**Selecting from crystals that contain titanium by longitudinal speed of sound**

This search identifies, among 11 crystals that contain titanium, a crystal whose longitudinal speed of sound equals 6.25 km/s within 0.20 km/s, calculating one candidate at a time (BEEF-vdW, VASP). Each candidate's mean atomic mass is available beforehand:

```
candidate	structure	mean atomic mass (u)
Ti3CrN4	Pm-3m	31
TiAl	P4/mmm	37
TiZnCu2Se2S2	Fmm2	58
TiNi3	Cu3Au type	56
TiZn2GeO6	R3	35
Ti4Pd3PtGe4	P-43m	83
Ti4PdPt3Ge4	P-43m	98
TiCr3N4	Pm-3m	32
Ti4C3N	Pm-3m	30
TiO2	Fd-3m	27
TiNbAl2	P4/mmm	49
```

Earlier results show that crystals that contain titanium with a higher mean atomic mass mostly have a lower longitudinal speed of sound. The selection follows this trend.

We start with TiCr3N4, whose longitudinal speed of sound comes out as 8.77 km/s. Since the value lies above the target, we turn to TiZnCu2Se2S2, whose mean atomic mass is higher at 58 u. It gives 4.46 km/s. A linear estimate places the target near a mean atomic mass of 47 u. The closest remaining candidate, TiNbAl2 at 49 u, yields 6.69 km/s. The linear estimate is a mean atomic mass of about 51 u. TiNi3, whose mean atomic mass is 56 u, comes nearest and gives 6.24 km/s. With this result, the crystal matching 6.25 km/s is found.